The question is which of 10 crystals that contain tin has a shear modulus of 48.12 GPa, within 2.00 GPa. The shear modulus is calculated with MACE-MPA-0 in MACE, one candidate at a time.

The table below lists the volume per atom for each candidate, taken from earlier calculations.

```
candidate     structure  volume per atom (Å³)
Co3Ag3Sn2          Pmm2                16.247
Cu2AgSn            Cmcm                16.134
Ti3VCo8Sn4        Pm-3m                13.785
Co2AuSn          P4/mmm                14.717
Cu2Ag10Sn3Sb         Pm                18.767
SnPb4Te2Se3         R3m                31.680
BaZrHfSnO6          R3m                15.213
Zn2SnO4          spinel                11.966
SrSn2PbO6          Pmm2                14.108
GeSnBiSb3Te8         Pm                31.701
```

Among crystals that contain tin, a larger volume per atom has generally gone together with a lower shear modulus in earlier results, which helps to decide which candidate to try.

Starting with SnPb4Te2Se3, the calculation gives 20.88 GPa. That is too low, so a crystal with a smaller volume per atom is chosen next: Cu2Ag10Sn3Sb, whose volume per atom is 18.767 Å³. It gives 15.92 GPa. For Cu2Ag10Sn3Sb the result departed from the target against expectation, showing that the volume per atom is only part of the picture. The search carries on from here. To bring the result up, a crystal with a smaller volume per atom is needed, and Zn2SnO4, with a volume per atom of 11.966 Å³, gives 48.62 GPa. The result lies within the allowed deviation from the target, and this crystal ends the search.